Which share of Sn replaced by Zr yields a lattice parameter a of 5.7508 Å (within 0.0050 Å) for SrSnO3 (I4/mcm)? We answer with rigid-ion Morse calculations in LAMMPS. Runs are possible at 0, 25, 50, 75 and 100 %, and at no other setting.

We begin with 75 %. The result is 5.7925 Å. That is too high, and one run does not show which way to go, so we try 100 %. It gives 5.8152 Å. The linear estimate from the last two runs points to about 29 %. We run at 25 %, the closest available setting, and obtain 5.7477 Å. This matches the target 5.7508 Å within the tolerance, so no further run is needed. The search uses three runs.